### A target band gap among crystals that contain nitrogen

The question is which of 9 crystals that contain nitrogen has a band gap of 0.638 eV to within 0.040 eV. The band gap is obtained candidate by candidate from PBEsol calculations in GPAW. The crystal structures had been relaxed beforehand with a different method, PBE.

Each candidate's mean atomic mass is known already. These values are listed below.

| candidate | structure | mean atomic mass (u) |
|---|---|---|
| GaInN2 | P3m1 | 53.1 |
| CrMo3N4 | P2/m | 49.5 |
| ZrVN2 | P-6m2 | 42.5 |
| HgSiAsN | P3m1 | 79.4 |
| NbNO | I4_1md | 41.0 |
| RbScNiN2 | P-4m2 | 43.4 |
| YAl2N3 | Cm | 30.8 |
| B6AsP2N3 | P31m | 20.3 |
| Al2In3As3N2 | Cm | 65.1 |

Earlier results for crystals that contain nitrogen show that those with a higher mean atomic mass mostly have a smaller band gap, and we use this to guide the choice of the next candidate. RbScNiN2 is calculated first, and its band gap is 0.000 eV. That is too low, so the next candidate should have a lower mean atomic mass: YAl2N3, with 30.8 u, which gives 2.295 eV. Drawing a straight line through the last two results, we expect the target near a mean atomic mass of 39.9 u. The closest remaining candidate is NbNO (41.0 u), which yields 1.066 eV. A linear estimate based on the last two results gives a mean atomic mass of about 44.6 u, and ZrVN2, with 42.5 u, is closest among the remaining candidates. Its result is 0.000 eV. After four runs, the search stops without finding the crystal it was meant to find. The rule behind the search and the values obtained so far place the wanted mean atomic mass between 41.0 u and 42.5 u, but no remaining candidate has a mean atomic mass in that range. Of the crystals computed, NbNO came closest, with 1.066 eV.